Finding the strain along [0001] under uniaxial stress that gives InAg (P3m1) the wanted mean nearest-neighbour distance

To find out at which strain along [0001] under uniaxial stress the mean nearest-neighbour distance of InAg (P3m1) equals 2.8924 Å within 0.0010 Å, a series of r2SCAN runs was made in GPAW 26.7.0. Runs exist for -0.8, 0, +0.8 and +1.6 % and for no other settings.

At 0 %, the first result is 2.9033 Å.

The value so far is too high. Since stretching a crystal usually moves its atoms apart, the next setting to try is -0.8 %, which gives 2.8928 Å.

This is close enough to the target of 2.8924 Å, and the search ends after two runs.